The target is a net spin moment per atom of 0.94 μB, within 0.05 μB. The candidates are 13 crystals of four elements. They are calculated one after the other with LDA in FLEUR. Structure relaxation was done separately, with PBEsol. Below are the candidates with their density of states near the Fermi level, taken from earlier calculations.

| candidate | DOS within 0.2 eV of the Fermi level (states/eV per atom) |
|---|---|
| Mn2ZnCoGe2 (P-6m2) | 0.653 |
| Fe2CoNi3Pt2 (Pmmm) | 0.791 |
| Sr2HfRuO6 (I4/m) | 0.347 |
| MnFePd3Pt3 (Amm2) | 0.838 |
| Ti2VMn4W (R-3m) | 0.640 |
| VAuSeO (Pmm2) | 0.761 |
| Fe3CoNiPt (P4mm) | 1.091 |
| Nb2CrCN2 (Imm2) | 0.472 |
| MnAl2CoPt4 (R-3m) | 0.985 |
| Ti3Mn3InBi (Amm2) | 0.945 |
| MnNiAgGe (F-43m) | 0.494 |
| VAgSeO (Pmm2) | 0.620 |
| Mn2CoRhGe2 (P-6m2) | 0.752 |

The choice is guided by earlier results. For crystals of four elements, a higher density of states near the Fermi level mostly means a larger net spin moment per atom.

The first candidate is Mn2ZnCoGe2. Its net spin moment per atom comes out at 0.84 μB.

The value falls short. A higher density of states near the Fermi level should help, so Mn2CoRhGe2 (0.752 states/eV per atom) is next. It gives 0.92 μB.

Its result lies within the tolerance of the target value, 0.94 μB. This crystal is the one sought.